# Which of the crystals that contain indium reaches a target elastic constant C33

Which of 13 crystals that contain indium has an elastic constant C33 of 336 GPa, within 8 GPa? The elastic constant C33 is calculated for one candidate at a time, with PET-OMAD-S in UPET 0.3.1. The volume per atom of each candidate is known from earlier calculations and is listed below.

```json
[
  {"candidate": "ScInO3 (P6_3/mmc)", "volume per atom (Å³)": 12.74},
  {"candidate": "AlIn5N6 (P3m1)", "volume per atom (Å³)": 14.67},
  {"candidate": "CsInS2 (R-3m)", "volume per atom (Å³)": 26.17},
  {"candidate": "GaIn5Bi6 (P-4m2)", "volume per atom (Å³)": 28.43},
  {"candidate": "Ga4InAs5 (R3m)", "volume per atom (Å³)": 23.82},
  {"candidate": "ScAl2InN4 (P3m1)", "volume per atom (Å³)": 12.60},
  {"candidate": "Ga3In2As4P (R3m)", "volume per atom (Å³)": 24.37},
  {"candidate": "InF3 (R-3c)", "volume per atom (Å³)": 15.31},
  {"candidate": "AlInSbP (P3m1)", "volume per atom (Å³)": 26.76},
  {"candidate": "In2BiAs (I-42d)", "volume per atom (Å³)": 32.66},
  {"candidate": "Ga3InN4 (I4/mmm)", "volume per atom (Å³)": 10.31},
  {"candidate": "Na2InCuP2 (P-4m2)", "volume per atom (Å³)": 19.54},
  {"candidate": "ZnInPTe (R3m)", "volume per atom (Å³)": 26.65}
]
```

The choice here is guided by earlier results for crystals that contain indium: a larger volume per atom mostly comes with a lower elastic constant C33.

For Ga3In2As4P, the first candidate, the calculated elastic constant C33 is 122 GPa. Since the value is too low, we turn to Ga3InN4, with a smaller volume per atom of 10.31 Å³. The result is 336 GPa. That matches the target of 336 GPa, so this is the crystal that was sought.